In this example, the strain along [100] under uniaxial stress is sought at which the density of Y6ScInN8 (C2/m) reaches 5.93 g/cm³, within 0.01 g/cm³. The question is answered by calculations with r2SCAN in VASP 6.6.1. The choice of settings is limited, since a run can be set up only at 0, +1.5, +3 and +4.5 %.

A value of 5.96 g/cm³ is found in the first run, which is made at 0 %. The result obtained so far is too high. This can be corrected by using the fact that stretching a crystal usually lowers its density. On that basis +3 % is chosen, giving 5.85 g/cm³. The next setting is found with a straight line through the last two runs, which meets the target at about +0.8 %. At +1.5 %, the nearest setting available, a value of 5.91 g/cm³ is obtained. No available setting gives a result within the tolerance. The target, 5.93 g/cm³, falls between the results of 0 % and +1.5 %, which are adjacent settings. Of these, +1.5 % comes closest, with 5.91 g/cm³. If a straight line is drawn between the two results, it meets the target at roughly +0.9 %.

The table below summarises the runs described above, listed in the order in which they were performed.

| strain (%) | density (g/cm³) |
|---|---|
| 0 | 5.96 |
| 3 | 5.85 |
| 1.5 | 5.91 |